We looked for a crystal with a bulk modulus of 56.6 GPa, give or take 3.0 GPa, among 13 crystals of four elements. Candidates were calculated one by one with PBE in VASP 6.6.1. The table below lists the mean nearest-neighbour distance of each candidate, as found in earlier calculations.

| candidate | structure | mean nearest-neighbour distance (Å) |
|---|---|---|
| AlGaBiSb | Pmm2 | 2.729 |
| LiScBi2O7 | C2 | 2.037 |
| K4Ag2AsP | Amm2 | 2.945 |
| AlGaSbP | R3m | 2.469 |
| Al3GaSb2As2 | Fmm2 | 2.559 |
| Li2NbPO6 | R3 | 1.820 |
| Ba2TiSnO6 | Fm-3m | 2.194 |
| Ga4SbAsP2 | Pm | 2.435 |
| Cd2Hg2Te3Se | Cm | 2.791 |
| Cs4HI2F | Cmmm | 3.236 |
| Ba2SrPbO | P4/mmm | 2.927 |
| AlIn2SbAs2 | Imm2 | 2.636 |
| Be2Cd2TeSe3 | Pmm2 | 2.410 |

For crystals of four elements, earlier results point to a rule: a larger mean nearest-neighbour distance usually means a lower bulk modulus. That guides the choice of candidates.

1. Starting with Cd2Hg2Te3Se, we get 36.3 GPa.
2. Too low. We move to a smaller mean nearest-neighbour distance and try Al3GaSb2As2 (2.559 Å), which gives 55.7 GPa.

That matches the target of 56.6 GPa, so the search ends here.